Setting the lattice parameter c of MgMn6Ga3As3 (P-6m2) by means of share of Ga replaced by Al

This section looks for the share of Ga replaced by Al that gives MgMn6Ga3As3 (P-6m2) a lattice parameter c of 8.3416 Å, within 0.0010 Å. All runs use PET-OMat-S in UPET 0.3.1. Calculations are available only at 0, 33.3, 66.7 and 100 %.

A first calculation at 66.7 % yields 8.3388 Å. This value is too low. One run does not show which way to go. A second run is therefore made at 0 %. It gives 8.3184 Å. The direction was wrong. The next setting is 100 %, on the opposite side. It yields 8.3418 Å. This value is close enough to the target. The search is complete. Interpolation between the runs puts exactly 8.3416 Å at about 97.8 %.